Calculations with PBE+U in VASP 6.6.1 are used to identify which of 11 crystals of three elements has a maximum atomic spin moment of 7.06 μB, within 0.20 μB. The candidates are treated one at a time.

Values of the volume per atom, known from earlier calculations, are tabulated below for all candidates.

```
candidate,structure,volume per atom (Å³)
ScNi6O8,P-1,13.41
EuAl2Sb4,Pnma,30.36
Li3EuAl8,Cmmm,19.71
Li2Eu2Fe15,R-3m,13.95
La3Ni2O7,Cmcm,12.95
Gd8Al3Co,P6_3mc,26.78
ScMn2O4,Imma,12.22
KGdF4,Pnma,15.03
K2V6O13,C2/m,12.84
V4Tl3O8,Pmmn,14.96
Co5AgF12,Cmmm,12.53
```

Among crystals of three elements, a larger volume per atom has mostly gone with a larger maximum atomic spin moment in earlier results, and the search makes use of this. Starting with ScNi6O8, the calculation gives a maximum atomic spin moment of 1.73 μB. As the value falls short of the target, the next candidate is chosen with a larger volume per atom. This is Gd8Al3Co (26.78 Å³), which yields 7.02 μB. This crystal is therefore the one sought, and the search ends.